The target was a lattice parameter a of 4.30 Å, within 0.06 Å, among 11 crystals with the rock-salt structure. Calculations used PBE+D4 in the unnamed code, one candidate at a time. The table below gives the known mean atomic mass of every candidate.

```
candidate  mean atomic mass (u)
FeO                       35.92
CdSe                      95.69
TaC                       96.48
TbN                       86.47
PrN                       77.46
YSb                      105.33
HgS                      116.33
LaS                       85.48
TaN                       97.48
TiC                       29.94
ZrC                       51.62
```

For crystals with the rock-salt structure, earlier results indicated that the lattice parameter a was mostly larger when the mean atomic mass was higher. Candidates were picked on that basis. Candidate 1, TaC, gave a lattice parameter a of 4.46 Å. Since the value exceeded the target, TbN was chosen for its lower mean atomic mass of 86.47 u. Its result was 4.85 Å. The rule of thumb failed for TbN, whose result lay further from the target. The mean atomic mass was therefore not the whole story, and the search proceeded. Since the value exceeded the target, ZrC was chosen for its lower mean atomic mass of 51.62 u. Its result was 4.69 Å. Above target, so the search moved to a lower mean atomic mass: FeO (35.92 u) gave 4.29 Å. The match was found here, after four runs.